The task is to find, among 11 crystals of space group Cm, a crystal with a band gap of 1.228 eV within 0.100 eV. We calculate one candidate after another with optB88-vdW, using SIESTA.

Each candidate comes with a known mean atomic mass, listed in the table below.

<table>
<tr><th>candidate</th><th>mean atomic mass (u)</th></tr>
<tr><td>Hf3GeO8</td><td>61.3</td></tr>
<tr><td>ZrHf2SnO8</td><td>57.9</td></tr>
<tr><td>Ga6AsP5</td><td>54.0</td></tr>
<tr><td>Mg6SbAs3</td><td>49.2</td></tr>
<tr><td>B6AsP5</td><td>24.6</td></tr>
<tr><td>YScIn2N4</td><td>52.4</td></tr>
<tr><td>NaLiSi4N6</td><td>18.9</td></tr>
<tr><td>Si3Ge4SnPbC</td><td>71.3</td></tr>
<tr><td>Ge7SnTe8</td><td>103.0</td></tr>
<tr><td>Al6AsP5</td><td>32.6</td></tr>
<tr><td>Ta3W3C5</td><td>104.9</td></tr>
</table>

The choice follows a trend from earlier results. In crystals of space group Cm, the band gap is mostly smaller when the mean atomic mass is higher. We start with Si3Ge4SnPbC, whose band gap comes out at 0.000 eV. To raise the result, we look for a crystal with a lower mean atomic mass. Mg6SbAs3, at 49.2 u, gives 0.678 eV. From a linear estimate based on the last two results, we expect the target near a mean atomic mass of 31.3 u. The nearest remaining candidate is Al6AsP5, at 32.6 u, which yields 1.612 eV. The search toward the target of 1.228 eV ends without a match. Based on the results and the rule I follow, the mean atomic mass should lie between 32.6 u and 49.2 u, but none of the candidates I have not yet tried falls there. The closest value belongs to Al6AsP5: 1.612 eV.